The question is which of 15 films with (11-20) faces has an ionisation energy of 7.306 eV, within 0.100 eV. We calculate the ionisation energy with r2SCAN+D3(BJ)-ATM in the unnamed code, one candidate at a time. Previous calculations supply the band gap of each candidate. They are summarised in the following table.

```
candidate,crystal structure,film,band gap (eV)
Al3InBAs5(11-20),R3m,5.9 Å,0.29
AlGaCu2O4(11-20),P-3m1,7.4 Å,1.25
LaAlO3(11-20),R-3c,10.7 Å,4.26
RbBrO3(11-20),R3m,6.1 Å,4.94
InP(11-20),wurtzite,8.4 Å,1.88
CsCd4P3(11-20),R-3m,10.9 Å,0.44
In4AsP3(11-20),P3m1,4.2 Å,2.24
KCaCO3F(11-20),P-6m2,12.9 Å,4.70
AlGaInP3(11-20),P3m1,9.9 Å,1.36
SrTa2O6(11-20),P-31m,5.3 Å,4.92
LiTaO3(11-20),R3c,7.8 Å,3.59
GaInF6(11-20),R-3,7.8 Å,4.31
CuScO2(11-20),R-3m,4.8 Å,2.32
Ca2NCl(11-20),R-3m,10.9 Å,1.64
AlInSbAs(11-20),P3m1,6.6 Å,1.05
```

A useful guide comes from earlier results for films with (11-20) faces: where the band gap is larger, the ionisation energy is mostly higher as well.

A first run for GaInF6(11-20) yields 10.068 eV. The result is above the target, which points to a crystal with a smaller band gap. Next is Ca2NCl(11-20) (1.64 eV), giving 3.009 eV. From a linear estimate through the last two points, the target corresponds to a band gap near 3.27 eV. The closest candidate left is LiTaO3(11-20), at 3.59 eV, which yields 7.344 eV. The result lies close enough to 7.306 eV, which makes this crystal the one we wanted. The search ended after three runs.